**Finding a crystal with a wanted formation energy among crystals of space group R-3c**

Which of 13 crystals of space group R-3c has a formation energy of -2.5396 eV/atom, within 0.1000 eV/atom? To find out, I calculated the formation energy of the candidates one at a time with SevenNet-0 in SevenNet 0.13.0. The table below lists the mean atomic mass of each candidate, which was known beforehand:

| candidate | mean atomic mass (u) |
|---|---|
| LaInO3 | 60 |
| HfPb4O6 | 100 |
| NaBiO3 | 56 |
| Zr3O | 72 |
| Y2O3 | 45 |
| Hf3O | 138 |
| Ba4ZrO6 | 67 |
| Ti2O3 | 29 |
| YAlO3 | 33 |
| Sc2O3 | 28 |
| Tl2O3 | 91 |
| CdTiO3 | 42 |
| LiTaO3 | 47 |

Earlier results for crystals of space group R-3c show that those with a higher mean atomic mass mostly have a higher formation energy. I used this to guide the choice of candidates.

The first calculation, for Sc2O3, gave -3.5746 eV/atom.

To bring the value up, the next crystal needed a higher mean atomic mass. I took LaInO3, with 60 u, and the result was -2.5050 eV/atom.

This is the crystal I was looking for, so the search ends here.